This page follows a search among 10 crystals that contain vanadium for a formation energy of -0.4192 eV/atom, within 0.0900 eV/atom. Each candidate gets its own r2SCAN+rVV10 calculation in VASP.

The known mean atomic mass of every candidate appears in the following table.

<table>
<tr><th>candidate</th><th>structure</th><th>mean atomic mass (u)</th></tr>
<tr><td>VAlO3</td><td>cubic perovskite</td><td>25.18</td></tr>
<tr><td>Ta2NbVC4</td><td>Pmm2</td><td>69.22</td></tr>
<tr><td>Nb3V3Fe2</td><td>R3m</td><td>67.90</td></tr>
<tr><td>VCrO3</td><td>R3c</td><td>30.19</td></tr>
<tr><td>V2Ge2SnC</td><td>P3m1</td><td>62.98</td></tr>
<tr><td>V3Sb2</td><td>R-3m</td><td>79.27</td></tr>
<tr><td>NbVMo2</td><td>P4/mmm</td><td>83.94</td></tr>
<tr><td>VSnS4</td><td>C2/m</td><td>49.65</td></tr>
<tr><td>TaVMo</td><td>P3m1</td><td>109.28</td></tr>
<tr><td>VCoSi</td><td>half-Heusler</td><td>45.99</td></tr>
</table>

Earlier results for crystals that contain vanadium show that those with a higher mean atomic mass mostly have a higher formation energy. We use this to guide the choice.

We begin with TaVMo and obtain a formation energy of -0.0623 eV/atom.

The result is too high. Next comes NbVMo2, whose mean atomic mass is lower at 83.94 u, and it yields -0.0713 eV/atom.

We need a lower result, so we take V3Sb2, with a lower mean atomic mass of 79.27 u. The calculation gives -0.2135 eV/atom.

This is too high, so we move to a crystal with a lower mean atomic mass: Ta2NbVC4, with 69.22 u. It gives -0.6635 eV/atom.

We close the search with four runs done and no hit. The wanted crystal should have a mean atomic mass between 69.22 u and 79.27 u, according to the results and the search rule, but the list of untried candidates holds none in that range. The closest value belongs to V3Sb2, at -0.2135 eV/atom.